Among 12 crystals of three elements, a crystal is sought whose Debye temperature lies within 10.0 K of 223.5 K. The Debye temperature is obtained candidate by candidate from SevenNet-0 calculations in SevenNet.

Earlier calculations give the following values of the mean nearest-neighbour distance for the candidates.

| candidate | mean nearest-neighbour distance (Å) |
|---|---|
| CeGeO4 (I4_1/a) | 1.882 |
| YPtBi (P4_2/mmc) | 2.951 |
| Pd2SiGe (Pmc2_1) | 2.479 |
| Fe2NiCu2 (Immm) | 2.457 |
| In2Pd3Bi2 (C2/m) | 2.800 |
| Al3GaSe6 (Cm) | 2.462 |
| SrZrO3 (cubic perovskite) | 2.273 |
| Li4NiF7 (F-43m) | 1.880 |
| Si2P2S (Cmc2_1) | 2.190 |
| Ba3Zr2O7 (I4/mmm) | 2.289 |
| InCu4Au (F-43m) | 2.622 |
| Zr7VN8 (P-3m1) | 2.289 |

The choice among the candidates draws on earlier results for crystals of three elements, in which those with a larger mean nearest-neighbour distance mostly have a lower Debye temperature.

1. The first candidate is YPtBi, whose Debye temperature comes out as 162.4 K.
2. As the value is too low, the search moved to a smaller mean nearest-neighbour distance, taking In2Pd3Bi2 (2.800 Å). The outcome was 144.4 K.
3. The result for In2Pd3Bi2 did not follow the rule of thumb and moved away from the target. The mean nearest-neighbour distance is therefore not the sole determinant, and the search continues. Since the value falls short of the target, the next candidate was chosen with a smaller mean nearest-neighbour distance. This is InCu4Au, at 2.622 Å, and the result was 201.0 K.
4. From a linear estimate through the last two points, a mean nearest-neighbour distance of about 2.551 Å is expected to meet the target. Pd2SiGe, with 2.479 Å, lies closest, and it gave 222.3 K.

This crystal is therefore the one sought, and the search is concluded after four runs.